Calculations with LDA in CP2K 2026.2, done for one candidate at a time, are used to find which of 16 crystals that contain nitrogen has a minimum direct gap of 3.75 eV, within 0.10 eV.

The mean atomic mass, already known, is listed for each candidate below.

| candidate | structure | mean atomic mass (u) |
|---|---|---|
| B8SbN7 | Fmm2 | 19 |
| BiSbN2O | Cc | 75 |
| Sc3Ga2InN6 | C2 | 39 |
| Y2Sc5GaN8 | C222 | 37 |
| Y6ScGaN8 | C2/m | 48 |
| La3Ti2N3O4 | I-4m2 | 52 |
| YScN2 | P-4m2 | 40 |
| ZnSiN2 | P2_1/c | 30 |
| ScAlGaInN4 | Cm | 39 |
| In2BN3 | P3m1 | 47 |
| GaInBN3 | Imm2 | 40 |
| GaAlN2 | P-4m2 | 31 |
| Al2InN3 | P3m1 | 35 |
| Sc2AlInN4 | P2/m | 36 |
| Mg3NF3 | Pm-3m | 21 |
| AlGa5N6 | P-6m2 | 38 |

Earlier results for crystals that contain nitrogen show that those with a higher mean atomic mass mostly have a smaller minimum direct gap. This guides the choice of candidates. Starting with GaAlN2, the calculation gives 3.03 eV. Too low. Moving to a lower mean atomic mass, the next choice is Mg3NF3 (21 u), which yields 3.76 eV. That is close enough to 3.75 eV, so the search stops after two runs.